Find, with r2SCAN in VASP 6.6.1, the share of Ga replaced by In that gives ScAl2Ga3N6 (Cm) a lattice parameter c of 7.90 Å within 0.02 Å. Runs can be made at 0, 33.3, 66.7 and 100 % only.

At 0 %: 7.62 Å.

With the extreme setting the value is too low, which leaves settings on one side only. 66.7 % comes next and gives 7.90 Å. This lies within the tolerance. Done after two runs.